For Co3IrSi4 (R3), the share of Si replaced by Ge is varied until the distance to the site's neighbours reaches 2.6475 Å, within 0.0003 Å. Each value comes from PBE in VASP. The calculations can be run at 0, 6.25, 12.5 and 25 % and at no other settings.

Starting at 6.25 %, the result is 2.6467 Å. The value is too low. With a single point the direction is unclear, so we try 0 %, which gives 2.6101 Å. This step increased the distance to the target, so we try 25 % instead and get 2.6501 Å. With the target between 6.25 % and 25 %, 12.5 % is the next setting. The result is 2.6474 Å. The result lies within the tolerance, and the search ends after four runs. The runs suggest, by interpolation, that exactly 2.6475 Å lies at about 12.96 %.